Among 17 films that contain tin, we are looking for one with a work function of 3.1 eV, within 0.1 eV. We compute the work function for one crystal after another, using PBE in VASP.

Here is the mean nearest-neighbour distance for each candidate, known from earlier calculations:

| candidate | crystal structure | film | mean nearest-neighbour distance (Å) |
|---|---|---|---|
| CoNiCuSn(010) | P2_1/m | 8.6 Å | 2.518 |
| Na2AgSn(10-10) | P6_3/mmc | 4.2 Å | 2.930 |
| GeSnC2(11-20) | R3m | 5.1 Å | 1.746 |
| MgCuSn(110) | half-Heusler | 6.6 Å | 2.667 |
| InPdSn(11-20) | P3m1 | 8.6 Å | 2.690 |
| MnNi2Sn(110) | Heusler | 4.3 Å | 2.516 |
| InAgSn(11-20) | P3m1 | 8.5 Å | 2.920 |
| Hf5Ga4Sn6(0001) | – | 13 Å, Ga at the surface | 2.888 |
| NiCu2Sn(001) | Cmcm | 6.5 Å | 2.606 |
| Ca2Sn(001) | Pnma | 9.6 Å | 3.200 |
| AuSn(10-10) | NiAs type | 11.5 Å | 2.840 |
| CuAuSn8(010) | C222 | 5.9 Å | 2.765 |
| Li2ZnAu2Sn(10-10) | – | 8 Å, Zn at the surface | 2.760 |
| AuSn2(100) | Pbca | 7.1 Å | 2.765 |
| NiAuSn2(11-20) | P-3m1 | 10.4 Å | 2.624 |
| NiPtSn2(010) | Pnnm | 7.1 Å | 2.615 |
| LaAu2Sn(110) | Heusler | 10.3 Å | 3.000 |

Among films that contain tin, earlier results show that a larger mean nearest-neighbour distance mostly comes with a smaller work function. This guides which candidate we try next.

We begin with InAgSn(11-20). The calculation gives 4.1 eV. The result exceeds the target. The next choice, Ca2Sn(001), has a larger mean nearest-neighbour distance of 3.200 Å and gives 3.1 eV. This is the crystal we were looking for, so the search ends here.